For In2SeS (P6_3mc), the pressure was sought at which the calculated band gap equals 1.34 eV within 0.01 eV. All runs used HSE06@PBE in GPAW. Before these calculations, the structures had been relaxed with PBE+D3(BJ). Runs are restricted to 0, 1, 2 and 4 GPa.

The first run, at 4 GPa, gives 1.49 eV. Here the opening run sat at a limit of the range and came out too high. The search therefore turns to the remaining side, where 2 GPa gives 1.34 eV. With this value inside the tolerance, the search is complete.